The task is to find, among 8 crystals of the CsCl type, a crystal with a density of 6.4 g/cm³ within 0.2 g/cm³. We use RPBE in GPAW and treat the candidates one by one. We know the mean atomic mass of all candidates in advance, as the table below shows.

| candidate | mean atomic mass (u) |
|---|---|
| LiHg | 103.77 |
| YHg | 144.75 |
| NaCl | 29.22 |
| InPd | 110.62 |
| GaF | 44.36 |
| CuO | 39.77 |
| TiNi | 53.28 |
| AlO | 21.49 |

Within crystals of the CsCl type, a crystal with a higher mean atomic mass mostly also has a higher density, according to earlier results. The choice of the next candidate rests on this.

We begin with YHg, which gives 9.0 g/cm³. We are above the target and move to LiHg, whose mean atomic mass of 103.77 u is lower. This gives 8.6 g/cm³. Too high a value calls for a lower mean atomic mass. With 53.28 u, TiNi fits, and its calculation yields 6.3 g/cm³. Here the result agrees with the target of 6.4 g/cm³, which identifies this crystal as the one sought.